Selection by surface energy from films with (001) faces that contain copper

The search covers 11 films with (001) faces that contain copper. Surface energy is calculated successively with MEAM in LAMMPS 22 Jul 2025 until a value within 0.020 J/m² of 1.427 J/m² is found. Values of the mean nearest-neighbour distance, known from earlier calculations, are:

| candidate | crystal structure | film | mean nearest-neighbour distance (Å) |
|---|---|---|---|
| CoCu3(001) | Cmcm | 5.3 Å | 2.498 |
| NiCu6(001) | C2/m | 7.5 Å | 2.501 |
| CoCu5(001) | P2/m | 6.2 Å | 2.515 |
| Co2Cu(001) | C2/m | 11.3 Å | 2.468 |
| Cu2Pt(001) | I4/mmm | 19.6 Å | 2.577 |
| NiCu(001) | C2/m | 11.5 Å | 2.482 |
| NiCu2(001) | I4/mmm | 21.1 Å | 2.515 |
| Cu4Pt(001) | Immm | 19.5 Å | 2.539 |
| CoCu2(001) | I4/mmm | 5.6 Å | 2.491 |
| Cu5Pt(001) | P2/m | 12.5 Å | 2.547 |
| NiCu4(001) | C2/m | 5.4 Å | 2.484 |

The choice of the next candidate follows a trend seen in earlier results for films with (001) faces that contain copper: a larger mean nearest-neighbour distance mostly comes with a lower surface energy.

NiCu(001) is calculated first. Result: 1.738 J/m². Since the value is above the target, Cu4Pt(001) is chosen for its larger mean nearest-neighbour distance (2.539 Å). Result: 1.370 J/m². This is too low, so a crystal with a smaller mean nearest-neighbour distance is next: CoCu5(001), with 2.515 Å. It gives 1.197 J/m². For CoCu5(001), the deviation from the target increased despite the trend in mean nearest-neighbour distance. The rule of thumb does not hold in every case. Since the value is below the target, CoCu2(001) is chosen for its smaller mean nearest-neighbour distance (2.491 Å). Result: 1.405 J/m². Fitting a straight line to the last two points gives a mean nearest-neighbour distance of about 2.488 Å. NiCu4(001), at 2.484 Å, is the nearest match left. It yields 1.416 J/m². This is the crystal being searched for, and the search ends.